## A target change in volume per atom among indium-doped crystals

The target is a change in volume per atom of 4.874 %, with a tolerance of 0.300 %. We compute candidates from 14 indium-doped crystals one after the other, using PBE in VASP 6.6.1. Earlier calculations give the distance to the site's neighbours for every candidate, as the following table shows.

```
candidate,crystal structure,defect,mean distance to neighbours (Å)
AlGa3Sb4,Pm,"In-doped, cell of 32 atoms",2.830
HfSiO4,F-43m,"In-doped, cell of 24 atoms",2.014
AlNiCuAg,F-43m,"In-doped, cell of 32 atoms",2.712
CaIrSi3,I4mm,"In-doped, cell of 25 atoms",2.784
MgZn3O4,Pm-3m,"In-doped, cell of 32 atoms",2.212
LiPt2Sn,P6_3/mmc,"In-doped, cell of 32 atoms",3.133
Zn3CdO4,P-4m2,"In-doped, cell of 32 atoms",2.123
Rb2KCrF6,Fm-3m,"In-doped, cell of 40 atoms",2.087
YNbSi2O8,I-4,"In-doped, cell of 24 atoms",2.105
Mg3ZnO4,Pm-3m,"In-doped, cell of 32 atoms",2.226
ZnCd2S3,P3m1,"In-doped, cell of 36 atoms",2.677
ScCuSi,P-62m,"In-doped, cell of 27 atoms",2.730
ZnAg2,I4/mmm,"In-doped, cell of 27 atoms",2.910
Si5GeN8,Pm,"In-doped, cell of 28 atoms",2.036
```

Among indium-doped crystals, a larger distance to the site's neighbours has mostly gone together with a smaller change in volume per atom in earlier results, and the search makes use of this.

For In-doped AlNiCuAg, the first candidate, we obtain a change in volume per atom of 1.753 %.

Too low. Next comes In-doped Mg3ZnO4, with a smaller distance to the site's neighbours of 2.226 Å. We obtain 4.337 %.

The last two results define a line that meets the target at a distance to the site's neighbours of roughly 2.125 Å. We choose In-doped Zn3CdO4, with 2.123 Å, and get 0.360 %.

Against the rule of thumb, In-doped Zn3CdO4 takes us further from the target, so the distance to the site's neighbours alone does not decide. The search goes on. Since the result is too low, we go to a smaller distance to the site's neighbours: In-doped HfSiO4, at 2.014 Å, gives 8.476 %.

A straight line through the last two results puts the target at a distance to the site's neighbours of about 2.062 Å. Among the remaining candidates In-doped Rb2KCrF6 comes nearest (2.087 Å), and it gives 3.166 %.

A straight line through the two latest results points to a distance to the site's neighbours near 2.064 Å. Of the candidates left, In-doped Si5GeN8 (2.036 Å) fits best. It gives 4.893 %.

The value meets the target of 4.874 % within the tolerance, so this crystal is the one we want.